The question addressed here is at which thickness of a film with (0001) faces the density of states near the Fermi level of Zr (P6/mmm) comes to 1.217 states/eV per atom, allowing a deviation of 0.020 states/eV per atom. Calculations with PBEsol, run in GPAW 26.7.0, are used to answer it. Because runs are possible only at 5.2, 8.3, 11.4 and 14.5 Å, any setting outside this list lies beyond what the data set can address.

At 8.3 Å, the starting point, the calculation yields 1.370 states/eV per atom. Being too high, this first value calls for a second run to find the direction. At 11.4 Å the result is 1.217 states/eV per atom. This is within the tolerance of the target, so the search ended here after two runs.